We want the pressure at which Ba2TiNbO6 (P4/mmm) has a change in volume per atom of -4.329 %. A tolerance of 0.200 % is allowed. The runs use MACE-MPA-0 in MACE. The available settings are 2.5, 5, 7.5 and 10 GPa. No other values can be run.

At 5 GPa, the first run gives -2.936 %.
Too high. With one point the direction is unclear. A second run at 10 GPa gives -5.431 %.
The linear estimate from the last two runs is about 7.8 GPa. We take 7.5 GPa, the closest available setting. The result is -4.231 %.
The result lies within the tolerance, so the search is over.